Among 12 crystals that contain titanium, one with an elastic constant C11 of 186 GPa, within 20 GPa, is sought. The elastic constant C11 is calculated for one candidate at a time at the PBEsol level with VASP 6.6.1.

The following table lists the candidates together with their volume per atom, taken from earlier calculations.

\begin{tabular}{lr}
\hline
candidate & volume per atom (Å³) \\
\hline
TiAlN2 (P4/mmm) & 8.92 \\
MgTiIn2N4 (P-6m2) & 13.19 \\
La2TiPbO6 (R-3) & 14.73 \\
TiInAu2 (Heusler) & 17.64 \\
TiZnO3 (R-3) & 10.26 \\
TiAl2Ag (I-4m2) & 15.96 \\
Ti3Hg (Pm-3n) & 16.79 \\
TiRhSb (half-Heusler) & 18.61 \\
TiNi (CsCl type) & 13.10 \\
HfTi2CN2 (P3m1) & 10.26 \\
TiMo (CsCl type) & 15.26 \\
TiNb3N4 (Pm-3m) & 10.23 \\
\hline
\end{tabular}

Candidates are selected on the basis that, for crystals that contain titanium, earlier results mostly link a larger volume per atom with a lower elastic constant C11.

A value of 580 GPa is obtained for TiAlN2, the first candidate. Since this result is too high, a crystal with a larger volume per atom is selected next: TiAl2Ag, with 15.96 Å³, which gives 170 GPa. The target of 186 GPa is thus met by this crystal, and no further candidates were examined.